The aim is to set the share of Sb replaced by As so that AlGa2InSb4 (Pm) reaches a mean nearest-neighbour distance of 2.6575 Å, to within 0.0100 Å. Calculations with revPBE+D3(BJ) in the unnamed plane-wave code are used for this. Calculations can be run at 0, 25, 50, 75 and 100 %, and at no other setting.

At 50 %, the starting point, the value is 2.5335 Å.

That is too low. One run cannot show which way to go, so we try a second setting, at 25 %. It gives 2.5833 Å.

Right direction, too small a step. The next run is at 0 %, further on, and gives 2.6635 Å.

This meets the target of 2.6575 Å. We stop here.